We look for the thickness of a film with (10-11) faces that brings the minimum direct gap of Al4C3 (R-3m) to 1.44 eV, to within 0.02 eV, calculating with PBEsol in SIESTA. The geometries were not relaxed in this step, but earlier with PBE. The settings available for the runs were 5.8, 8.7, 11.5 and 14.4 Å, and no others.

The first run, at 11.5 Å, gives 1.53 eV. The value is above the target. With only one run we cannot tell which direction helps, so we try 8.7 Å as well, which gives 1.68 eV. The last change took us further from the target, so 14.4 Å, on the other side, comes next. It gives 1.45 eV. With this result inside the tolerance, we can stop the search.

The runs discussed so far are summarised below in the order in which they were performed.

\begin{tabular}{lr}
\hline
thickness (Å) & minimum direct gap (eV) \\
\hline
11.5 & 1.53 \\
8.7 & 1.68 \\
14.4 & 1.45 \\
\hline
\end{tabular}